## Dependence of the mean nearest-neighbour distance of Si5Ge6Pb (P3m1) on strain along [0001] under uniaxial stress

For Si5Ge6Pb (P3m1), the strain along [0001] under uniaxial stress is sought that gives a mean nearest-neighbour distance of 2.447 Å, with a tolerance of 0.002 Å. All runs use r2SCAN in VASP. The protocol allows calculations at -1.5, 0, +1.5 and +3 % and at no intermediate or further settings.

At 0 % the first result is 2.430 Å. The current result is too low. It is known that stretching a crystal usually moves its atoms apart, so the search moves to +3 %, where the value is 2.446 Å. With this result inside the tolerance, the search is concluded.